The thickness of a film with (10-10) faces at which the electron affinity of CdS (wurtzite) attains 4.417 eV, within 0.040 eV, was located by means of r2SCAN calculations in VASP 6.6.1. Runs are available at 3.6, 7.1, 10.7 and 14.3 Å and at no other settings.

At 10.7 Å, the initial run gave a value of 4.320 eV. With the value too low and only one run available, the direction was uncertain, so a second calculation was carried out at 7.1 Å. It gave 4.170 eV. The value departed further from the target, so the search was reversed and a calculation at 14.3 Å gave 4.414 eV. The result is within the tolerance, and no further runs were needed. In total the search took three runs.